### Finding the share of Cd replaced by Zn that gives CdCuAg (Imma) a set lattice parameter c

This section looks at the lattice parameter c of CdCuAg (Imma). We look for the share of Cd replaced by Zn where it equals 6.97 Å, within 0.01 Å. All runs use PBEsol in VASP 6.6.1. The runs are limited to 0, 25, 50, 75 and 100 %.

At 50 %, the first run gives 7.10 Å. The value is too high. With only one run, we do not know which direction helps. We try 0 % next and get 7.18 Å. The last step went the wrong way. So the next run is at 75 %, on the other side. It gives 7.04 Å.

The last step went the right way, but not far enough. So we go further, to 100 %. This gives 6.96 Å. So the target of 6.97 Å is met within the tolerance. It took four runs. An interpolation between the runs puts the exact value of 6.97 Å at about 96.9 %.